I want the strain along [010] under uniaxial stress at which GeF2 (Pnma) has a minimum direct gap of 4.568 eV, to within 0.004 eV. To find it, I run vdW-DF calculations in SIESTA. I took the crystal structures from earlier relaxations with rev-vdW-DF2. Runs are only possible at -1.5, 0, +1.5 and +3 %.

A first run at 0 % yields 4.542 eV. Too low. I need a second run to see which way to move, and at +3 % I obtain 4.591 eV. The straight line through the last two runs crosses the target at about +1.6 %. I therefore calculate at +1.5 %, the nearest setting, which yields 4.568 eV. This satisfies the tolerance, so no further run is needed.